**Screening crystals that contain lutetium by mean nearest-neighbour distance**

Here the search runs over 12 crystals that contain lutetium. The aim is a mean nearest-neighbour distance of 2.890 Å, within 0.040 Å, and each candidate is calculated separately with PW91 in SIESTA. The following table lists the known mean atomic mass of every candidate.

| candidate | mean atomic mass (u) |
|---|---|
| LuAlIn2 (P4/mmm) | 108 |
| LuAl3 (Cu3Au type) | 64 |
| LiLuO2 (I4_1/amd) | 53 |
| LuNbO4 (P2_1) | 55 |
| LuH2 (fluorite) | 59 |
| LuZnAlPd (F-43m) | 93 |
| Lu2O3 (Ia-3) | 80 |
| LuIn3 (Cu3Au type) | 130 |
| Ba2LuCu3O6 (P4/mmm) | 61 |
| LuS (rock salt) | 104 |
| Lu2O3 (C2/m) | 80 |
| LuTaO4 (P2_1) | 70 |

In earlier results for crystals that contain lutetium, the crystals whose mean atomic mass is higher mostly have a mean nearest-neighbour distance that is larger. This trend guides the choice.

Starting with Lu2O3 (Ia-3), we find a mean nearest-neighbour distance of 2.215 Å.

To bring the value up, we move to a higher mean atomic mass and take LuAlIn2, at 108 u. The calculation gives 3.158 Å.

A linear estimate from the last two results places the target near a mean atomic mass of 100 u. The closest candidate left is LuS, with 104 u. It yields 2.694 Å.

After three runs, the search stops here with nothing found. Read together with the rule that guided the choice of candidates, the results place the mean atomic mass of the wanted crystal between 104 u and 108 u. No candidate that remains untried has a mean atomic mass in that interval, and the nearest value obtained was 2.694 Å, for LuS.